At which share of Ga replaced by In does GaAs (zinc blende) reach a band gap of 1.0 eV, within 0.1 eV? Runs with HSE06 in VASP 6.6.1 answer this. These calculations start from structures relaxed with PBE. The available settings are 0, 25, 50, 75 and 100 %, and no others can be run.

Run 1: 100 %, result 0.2 eV.
Too low on the first run, which already used an extreme setting. The search can only continue on the opposite side. 50 % gives 0.4 eV.
The last step helped but fell short. Going on to 25 % gives 0.7 eV.
Moving further in the same direction, to 0 %: 1.0 eV.
This is within tolerance of the target, so the search ends.